# Adjustment of share of Cl replaced by I to reach the required lattice parameter a of Mg2CdPCl3 (P4/mmm)

At which share of Cl replaced by I does the lattice parameter a of Mg2CdPCl3 (P4/mmm) come to 5.596 Å, within 0.020 Å? Calculations with PET-OMat-S in UPET answer this. The set of permitted settings is 0, 16.7, 66.7, 83.3 and 100 %. Runs outside this set are not possible.

A first calculation at 100 % returns 5.920 Å. The extreme setting used first gave a value above the target, so the search continues on one side only, with 66.7 %. The result is 5.697 Å. The last step went in the right direction but not far enough. The next run is at 16.7 %, further on. It gives 5.592 Å. This satisfies the tolerance, so no further runs are needed. Total: three runs. Interpolation between the runs puts exactly 5.596 Å at about 18.6 %.